A target surface energy among films that contain gallium

Among 13 films that contain gallium, a crystal with a surface energy of 0.323 J/m² within 0.030 J/m² is sought. The surface energy is calculated for one candidate at a time, with CHGNet 0.3.0 in the chgnet package. Earlier calculations give the mean nearest-neighbour distance of every candidate, as listed in the following table.

| candidate | crystal structure | film | mean nearest-neighbour distance (Å) |
|---|---|---|---|
| Ga2PN(11-20) | P3m1 | 3.6 Å | 2.003 |
| ScAlGaN3(110) | I4mm | 8.6 Å | 2.034 |
| GaInSbAs(11-20) | R3m | 6.5 Å | 2.571 |
| V4GaS8(001) | F-43m | 9.6 Å | 2.273 |
| ScGaO3(100) | Pnma | 10.8 Å | 1.968 |
| Ga2In3As5(100) | I-4m2 | 4.3 Å | 2.511 |
| GaCuSe2(110) | I-42d | 8.0 Å | 2.382 |
| Ga2O3(100) | C2/m | 6.0 Å | 1.880 |
| GaAuTeS(11-20) | R3m | 4.3 Å | 2.398 |
| AlGaIn2N4(11-20) | P3m1 | 5.1 Å | 1.936 |
| GaAlP2(11-20) | P3m1 | 11.5 Å | 2.356 |
| Ga2S3(010) | Cc | 6.4 Å | 2.257 |
| GaIn3P4(010) | Cm | 8.1 Å | 2.441 |

A trend is known from earlier results for films that contain gallium: a larger mean nearest-neighbour distance mostly goes with a lower surface energy. It is applied here to guide the choice.

The search starts with GaAuTeS(11-20), which gives −0.036 J/m². As the last value lies below the target, ScAlGaN3(110), with a smaller mean nearest-neighbour distance of 2.034 Å, follows. It yields 0.330 J/m². This crystal is therefore the one sought, and the search ends after two runs.